For FePt (P4/mmm), the biaxial strain in the (001) plane is sought at which the density equals 14.88 g/cm³ within a tolerance of 0.02 g/cm³. The calculations use PBE in CP2K. At settings other than -1.6, -0.8, 0, +0.8 and +1.6 %, no runs could be done.

At +0.8 %, the first calculation yields 14.64 g/cm³. The current result is too low, and stretching a crystal usually lowers its density. This fixes the side on which the next setting is chosen. At 0 % the calculation gives 14.76 g/cm³. A straight line through the last two runs reaches the target at about -0.80 %. The nearest available setting is -0.8 %, which gives 14.88 g/cm³. The result therefore agrees with the target of 14.88 g/cm³ within the tolerance, and no further run is needed.